The question was which of 10 crystals that contain chlorine had a band gap of 3.2 eV, within 0.2 eV. The band gap was calculated for one candidate at a time with PBE+D3 in VASP 6.6.1. The crystal structures had been relaxed with PBE+D3(BJ) before these calculations.

The mean atomic mass was already known for each candidate and is listed below.

| candidate | structure | mean atomic mass (u) |
|---|---|---|
| ZnCdBrCl3 | P3m1 | 61 |
| NaAuICl | Pmm2 | 96 |
| AlCl3 | C2/m | 33 |
| Bi4BrCl3O4 | Amm2 | 91 |
| Mg2ZnCl6 | C2/m | 36 |
| ZnCd3Br2Cl6 | P3m1 | 65 |
| Zn2BrCl3 | P3m1 | 53 |
| CaMgCl4 | C2/m | 34 |
| LiAuICl | Pmm2 | 92 |
| CuAuICl | Pmm2 | 106 |

The search was guided by a trend seen earlier for crystals that contain chlorine: where the mean atomic mass was higher, the band gap was mostly smaller.

LiAuICl was calculated first. Its band gap was 1.3 eV. The value lay below the target, so ZnCdBrCl3, with a lower mean atomic mass (61 u), followed. It gave 3.1 eV. This crystal matched the target of 3.2 eV, and the search was ended after two runs.